The question considered here is which of 9 crystals of space group C222 reaches a Young's modulus of 30.65 GPa to within 3.00 GPa. Calculations in UPET 0.3.1 with PET-MAD-S 1.6+D3(BJ) address it, candidate by candidate.

Earlier calculations provide the formation energy for every candidate. These values are collected below.

```
candidate    formation energy (eV/atom)
MgCdHgTe3                        -0.599
Mg6Te4SeS                        -1.213
ZnCdHg8S10                       -0.402
Hg6Te4SeS                        -0.197
Cd10TeSe8S                       -0.727
Cd6Te4SeS                        -0.608
Al6SbAs4P                        -0.529
Ti3Pt3SiGe2                      -0.990
Al5InP6                          -0.650
```

As earlier results for crystals of space group C222 show, those with a higher formation energy mostly have a lower Young's modulus, and this relationship informs the order in which candidates are examined.

The first candidate is ZnCdHg8S10, with a Young's modulus of 36.15 GPa. To lower the result, a candidate with a higher formation energy is selected, namely Hg6Te4SeS (-0.197 eV/atom). It yields 32.16 GPa. The result matches the target of 30.65 GPa within the tolerance, so this crystal is identified as the one sought.